Value of the shear strain between [010] and [100] for a chosen band gap in AlGaHgS4 (P2)

The task is to find the shear strain between [010] and [100] at which AlGaHgS4 (P2) has a band gap of 1.826 eV, within 0.004 eV, using PBEsol in VASP 6.6.1. Calculations are available only at the following settings: 0, +1.5, +3 and +4.5 %.

The first run, at 0 %, gives 1.866 eV.

A value that is too high at an extreme setting leaves one direction open. The search moves to +3 %, which gives 1.827 eV.

The target of 1.826 eV is thus met within the tolerance, and the search stops here.